Here I determine, with PBE calculations in CP2K, the share of Na replaced by Li at which NaH (rock salt) has a volume per atom of 9.747 Å³ within 0.300 Å³. I could only run the calculations at 0, 25, 50, 75 and 100 %.

I start at 0 %, which gives 14.303 Å³.

At the extreme setting used first, the computed value is too high. The remaining settings lie on a single side, and 50 % is taken next. It gives 11.508 Å³.

The last two runs, joined by a straight line, point to about 82 %. I take 75 % as the nearest setting and obtain 9.947 Å³.

This result is within the tolerance, which ends the search after three runs.